The band gap of GaAgO2 (R-3m) as a function of share of Ga replaced by La

The aim is to find, by calculation with r2SCAN in the unnamed code, the share of Ga replaced by La for which the band gap of GaAgO2 (R-3m) equals 3.4 eV within 0.1 eV. Calculations are available at 0, 33.3, 66.7 and 100 % and at no other settings.

The search opens with a run at 33.3 %, which gives 1.4 eV. The value falls short of the target, but one run alone does not reveal which way the setting should change. A second run at 66.7 % gives 2.4 eV. That step was in the right direction, though too short. Going on to 100 % gives 3.3 eV. This lies within the tolerance of the target, and the search ends after three runs.